The question here is at which strain along [001] under uniaxial stress the minimum direct gap of HfSiO4 (Cmmm) reaches 3.646 eV, within 0.005 eV. I answered it with HSE06@PBE calculations in GPAW 26.7.0. These calculations start from structures that had already been relaxed with PBE. Results can be computed for -1.5, -0.75, 0, +0.75 and +1.5 %, but not for any other setting.

A first run is made at 0 %. It gives 3.707 eV.

The first result is too high. It is not yet clear which way to go. To find out, a run at -1.5 % follows. It gives 3.649 eV.

This is within the tolerance. The search is complete.